I wanted to find the strain along [0001] under uniaxial stress at which the transverse strain of Ta2GaC (P6_3/mmc) reaches 0.36 %, within 0.03 %, using PBE calculations in Quantum ESPRESSO. My runs are restricted to a fixed set of settings, namely -1, -0.5, +0.5 and +1 %.

Starting point: +1 %, result −0.34 %. So far the result is too low. It is known that a crystal that is stretched in one direction usually shrinks across it. On that basis I continued with +0.5 %, which gave −0.17 %.

The linear estimate from the two latest runs is −1.06 %. Taking the nearest setting, −1 %, I obtained 0.36 %. With 0.36 % at −1 %, the target of 0.36 % is met after three runs.

For reference, I collect every run from this section below, in the order they were carried out.

| strain (%) | transverse strain (%) |
|---|---|
| 1 | −0.34 |
| 0.5 | −0.17 |
| −1 | 0.36 |